Calculations with r2SCAN in VASP were used to find at which biaxial strain in the (010) plane the mean nearest-neighbour distance of GePb4C3 (Amm2) came to 2.358 Å, within 0.001 Å. At no setting other than -3, -2, -1 and 0 % was a run possible.

A first calculation at 0 % yielded 2.367 Å. −2 % was tried next and gave 2.350 Å. It had been chosen because the value was too high and because stretching a crystal usually moves its atoms apart. The straight line through the two most recent results crossed the target near −1.1 %. At −1 %, the nearest available setting, the result was 2.358 Å. The result lay within the tolerance around the target of 2.358 Å, so no further run was made.

The table below gives every run described above, in the order of execution.

| strain (%) | mean nearest-neighbour distance (Å) |
|---|---|
| 0 | 2.367 |
| −2 | 2.350 |
| −1 | 2.358 |